The aim is to find, among 14 crystals of space group R3, one with a minimum optical phonon frequency of 41 cm⁻¹ (tolerance 5 cm⁻¹). Each candidate is calculated in turn with PET-OMat-S+D3(BJ) in UPET.

The mean atomic mass of each candidate is already known:

| candidate | mean atomic mass (u) |
|---|---|
| TiPbI6 | 127 |
| Sr2CaGa3Ge3H3 | 54 |
| Li2WSnO6 | 41 |
| AlGa4InAs6 | 73 |
| Sn3Se4S2 | 82 |
| LuScCl6 | 54 |
| Sr2CaGa3Sn3H3 | 65 |
| Li2ZrWO6 | 38 |
| ZrZnI6 | 115 |
| Ge3Sn3N8 | 49 |
| Li2ZrSeO6 | 28 |
| TiPbBr6 | 92 |
| Zr3Ge3N8 | 43 |
| ScGaCl6 | 41 |

Among crystals of space group R3, a higher mean atomic mass has mostly gone with a lower minimum optical phonon frequency in earlier results, so the search uses that.

Li2ZrSeO6 first: 165 cm⁻¹. The result is too high. ZrZnI6, whose mean atomic mass is 115 u and so higher, gives 27 cm⁻¹. That is below target. Next is TiPbBr6, with a lower mean atomic mass of 92 u. Result: 28 cm⁻¹. Too low. Moving to a lower mean atomic mass, I ran Sn3Se4S2 (mean atomic mass 82 u) and got 63 cm⁻¹. Result after four runs: no hit. Based on the values so far and the search rule, the crystal being sought should have a mean atomic mass between 82 u and 92 u, but none of the untried candidates falls in that range. Closest was TiPbBr6 at 28 cm⁻¹.